Task: find the biaxial strain in the (0001) plane at which Si5GeSnC5 (R3) has an in-plane stress of −7.2 GPa, within 1.0 GPa. The runs use PET-OMAD-S in UPET. The choice of setting is limited to -2, -1, +1 and +2 %.

The calculation at +1 % comes first. It gives 4.2 GPa. The value so far is too high. We know that more stretching needs more tensile stress. So the next setting is −1 %. It gives −4.5 GPa. Draw a straight line through the last two results. It meets the target near −1.6 %. So the next run is at −2 %, which gives −9.4 GPa. No available setting hits −7.2 GPa. It lies between the results for −2 % and −1 %, and both are outside the tolerance. The best is −2 %, with −9.4 GPa. A straight line between the two results gives about −1.6 %.